The task is to find which of 11 crystals that contain zinc has a minimum direct gap of 0.89 eV, within 0.09 eV. The minimum direct gap is calculated for one candidate at a time, with PBE in VASP 6.6.1.

Earlier calculations give the volume per atom of each candidate. The table lists them.

| candidate | volume per atom (Å³) |
|---|---|
| Zn6Cd2Te2SeS5 (Cmm2) | 24.23 |
| Zn3SO2 (Imm2) | 14.61 |
| Zn2TeSe (P3m1) | 26.56 |
| Zn4Te2SeS (R3m) | 25.66 |
| MgZn3Se4 (Cm) | 24.47 |
| Mg3ZnO4 (P-6m2) | 11.46 |
| Zn3Cd2Hg3S8 (P3m1) | 24.13 |
| Mg5ZnO6 (P31m) | 12.19 |
| Li2ZnO2 (P2_1/c) | 10.73 |
| ZnPbSe2 (P3m1) | 30.87 |
| ZrZnTl2S4 (C2/m) | 23.78 |

Among crystals that contain zinc, a larger volume per atom mostly goes with a smaller minimum direct gap. Earlier results show this. The choice of candidate follows from it.

A first calculation for Mg3ZnO4 gives 2.66 eV. Too high. The next pick is Zn6Cd2Te2SeS5, whose volume per atom is larger, at 24.23 Å³. The result is 0.84 eV. It matches the target of 0.89 eV. The search stops after two runs.